### Choosing among crystals of space group I-4m2 that contain phosphorus by their c-axis lattice thermal conductivities at 300 K

Problem: find a crystal among 15 crystals of space group I-4m2 that contain phosphorus with a c-axis lattice thermal conductivity at 300 K of 66.03 W/(m K), within 2.00 W/(m K). Method: calculate the c-axis lattice thermal conductivity at 300 K with PET-OMAD-S in UPET, candidate by candidate.

Earlier calculations give the transverse speed of sound of each candidate, as listed in the table below.

| candidate | transverse speed of sound (km/s) |
|---|---|
| AlGa4P5 | 3.412 |
| Al2GaAs2P | 3.151 |
| AlIn2SbP2 | 2.166 |
| Al3As2P | 3.369 |
| Al2InSbP2 | 2.823 |
| AlGa2P3 | 3.517 |
| B3PN2 | 8.360 |
| AlB2AsP2 | 4.595 |
| Al2InAsP2 | 3.045 |
| Al2InP3 | 3.311 |
| AlGa2AsP2 | 3.255 |
| AlIn2P3 | 2.870 |
| In2BP3 | 2.844 |
| AlGa2SbP2 | 2.891 |
| Ga2InP3 | 2.880 |

Earlier results for crystals of space group I-4m2 that contain phosphorus show that those with a higher transverse speed of sound mostly have a higher c-axis lattice thermal conductivity at 300 K. This guides the choice.

The first candidate is Al2InSbP2, with a c-axis lattice thermal conductivity at 300 K of 16.45 W/(m K). The result is below the target. We therefore turn to a crystal with a higher transverse speed of sound, namely AlB2AsP2 (4.595 km/s), and obtain 65.66 W/(m K). No further crystals need to be checked, since this one is within the tolerance of the target.